Among 9 crystals of two elements, we look for a density of 6.560 g/cm³, within 0.200 g/cm³. The density of each candidate is calculated in turn, with r2SCAN in VASP 6.6.1. We do know one thing in advance: the mean atomic mass of each candidate, listed below.

```
candidate     structure  mean atomic mass (u)
Al2O3              Pnnm                    20
Pb2S       antifluorite                   149
AlCu2          fluorite                    51
Cd3Pd        Cu3Au type                   111
GaP               I-4m2                    50
GaSb          NiAs type                    96
AuSb3             Im-3m                   141
ZnS              P6_3mc                    49
GeBr          CsCl type                    76
```

Earlier results for crystals of two elements suggest a trend: a higher mean atomic mass usually comes with a higher density. The choice of candidates follows this trend. Our first calculation is for AuSb3, with a result of 9.008 g/cm³. Too high. We therefore choose GaSb, with a lower mean atomic mass of 96 u, and obtain 6.668 g/cm³. This result agrees with 6.560 g/cm³ within the tolerance, and the search ends with this crystal after two runs.